Our goal is a crystal with a maximum zone-centre phonon frequency without LO shift of 600.24 cm⁻¹, allowing 20.00 cm⁻¹ either way. There are 11 crystals of three elements to choose from, and each calculation, done with SevenNet-l3i5 in SevenNet 0.13.0, covers one of them. For every candidate the mean atomic mass is already known. Here it is:

| candidate | structure | mean atomic mass (u) |
|---|---|---|
| CdAu10Sn | C2 | 183.40 |
| Hf2CuPt | P4/mmm | 153.90 |
| Si4Se7S | C2 | 58.10 |
| HfCrN2 | P4/mmm | 64.62 |
| FeRu2Pb | Heusler | 116.30 |
| Mg5Zn2O7 | R-3m | 26.02 |
| Sc2CdO4 | I-4 | 38.05 |
| LiTlCo2 | P6_3/mmc | 82.30 |
| Nb2CN | Pmm2 | 52.96 |
| ZrSiSe4 | Cmmm | 72.53 |
| Mg6TeS5 | P3m1 | 36.14 |

For crystals of three elements, earlier results show the mean atomic mass and the maximum zone-centre phonon frequency without LO shift mostly moving in opposite directions, so a higher mean atomic mass suggests a lower maximum zone-centre phonon frequency without LO shift. That guides our choice.

First up is ZrSiSe4, with a result of 347.11 cm⁻¹.

Being below the target, the result points to a lower mean atomic mass. For Mg5Zn2O7 (mean atomic mass 26.02 u), the calculation gave 606.75 cm⁻¹.

This crystal fits the target, and the search is done.